We looked for an isotopically pure lattice thermal conductivity at 300 K of 3.5 W/(m K), within 0.8 W/(m K), among 13 crystals of four elements. One candidate at a time was calculated with PBEsol in the unnamed code. Previous calculations give the transverse speed of sound of all candidates. They are summarised in the table that follows.

```
candidate    structure  transverse speed of sound (km/s)
Cd5Te2Se2S         R3m                              1.61
In6Sb2AsP3        P3m1                              2.14
B3SbAsP           P3m1                              4.77
MgZnCd2O4         Amm2                              2.17
Ge3TeSeS            Cm                              2.38
AlGaIn2Sb4         R3m                              2.10
ZnCdHgTe3         Imm2                              1.59
Zn3CdSeS3         P3m1                              2.40
BeCd5Te4Se2       P3m1                              1.65
CdAg2SiTe4       I-42m                              1.60
Ga4B2Sb3As3       P3m1                              2.42
Zn2GaIn3O8        R-3m                              3.12
AlInBAs3            Cm                              2.99
```

In earlier results for crystals of four elements, crystals whose transverse speed of sound is higher mostly have a higher isotopically pure lattice thermal conductivity at 300 K. We rely on this trend when selecting candidates. We started with B3SbAsP, which gave 183.1 W/(m K). With the result above the target, we turned to CdAg2SiTe4, whose transverse speed of sound of 1.60 km/s is lower. It yielded 1.4 W/(m K). From the last two results, a linear estimate puts the target at a transverse speed of sound of roughly 1.64 km/s. Among those left, BeCd5Te4Se2 is nearest with 1.65 km/s. It yielded 3.2 W/(m K). It is therefore the crystal that was looked for. The search required three runs.